# Finding the pressure at which SiS2 (P3_221) reaches a target volume per atom

Goal: find the pressure that gives SiS2 (P3_221) a volume per atom of 20.95 Å³, to within 0.10 Å³. Method: PET-OMAD-S in UPET. The setting is limited to a fixed set. It can take 0, 1.5, 3 and 4.5 GPa, and nothing in between.

At 3 GPa, the first run gives 19.50 Å³. We try 1.5 GPa next, because the value is too low and pressure lowers the volume per atom. The run gives 20.16 Å³. The linear estimate from the last two runs is about -0.3 GPa. We take 0 GPa, the closest available setting. The result is 20.97 Å³. Close enough. The search stops after three runs.